At which biaxial strain in the (010) plane does the volume per atom of Zr3HfC4 (C2/m) equal 12.626 Å³, within 0.060 Å³? Calculations with PBE in VASP settle it. Only -3, -1.5, 0, +1.5 and +3 % can be used. Other settings are not available for runs.

A first calculation at 0 % gives 12.933 Å³.

So far the result is too high. Since stretching a crystal usually gives it more volume, the search moves to -1.5 %. That run gives 12.651 Å³.

The target is met. The search ends here, after two runs.